Using SIESTA 5.4.2 with PBE, the band gap is calculated for candidates from 11 crystals that contain aluminium, one at a time, until one reaches 1.1 eV within 0.2 eV.

For each candidate, the mean atomic mass is available in advance, as follows.

```
candidate           mean atomic mass (u)
AlInAsN3 (P2_1)                    43.12
TiAl (P4/mmm)                      37.42
Al2CuRu (Cmme)                     54.64
Al3Sb2As (I-4m2)                   66.56
AlCoBi2O6 (P4/mmm)                 59.99
YAlO3 (Pnma)                       32.78
Mn6AlSi (Pm-3)                     48.09
CsAlH4 (I-4m2)                     27.32
YAlN2 (P-4m2)                      35.98
Ga3AlN4 (P-43m)                    36.52
Al2RhOs (Heusler)                  86.78
```

For crystals that contain aluminium, previous results indicate that the band gap is mostly smaller where the mean atomic mass is higher, and the search makes use of this. The first candidate is AlCoBi2O6, whose band gap comes out at 0.0 eV. The value falls short of the target, so the next candidate should have a lower mean atomic mass. Al2CuRu, at 54.64 u, gives 0.0 eV. The result lies below the target. The next choice, AlInAsN3, has a lower mean atomic mass of 43.12 u and gives 1.2 eV. That matches the target of 1.1 eV to within tolerance, so this crystal is the one sought, found after three runs.